### Finding the biaxial strain in the (010) plane that gives HfCo2PdSi4 (Pm) a chosen density

Using PBE in VASP 6.6.1, we determine the biaxial strain in the (010) plane at which HfCo2PdSi4 (Pm) attains a density of 7.769 g/cm³, to within 0.004 g/cm³. We compute this quantity only at -2.25, -1.5, -0.75 and 0 %.

At 0 %, the calculation yields 7.687 g/cm³. So far the value is too low. The known trend that stretching a crystal usually lowers its density points toward -1.5 %, and the run there produces 7.755 g/cm³. This moves toward the target without reaching it. A further step to -2.25 % gives 7.772 g/cm³. This run satisfies the tolerance and completes the search.